How the biaxial strain in the (0001) plane can be chosen to give BN (P-6m2) a set band gap

Our aim is to find the biaxial strain in the (0001) plane at which BN (P-6m2) has a band gap of 5.70 eV, within 0.02 eV. To this end we carry out a series of G0W0@PBE calculations in VASP. The starting point for these calculations was a set of structures already relaxed with r2SCAN+rVV10. The calculations, however, can be carried out only at 0, +1.5, +3 and +4.5 %, so any answer has to come from among these settings.

The search opens with a run at 0 %, which gives 5.97 eV.

A value that is too high at an end of the range tells us which way to go, since settings exist on one side only. The next step is +3 %, and this run gives 5.71 eV. That falls within the tolerance, so no further runs are needed, and the search is complete after two runs.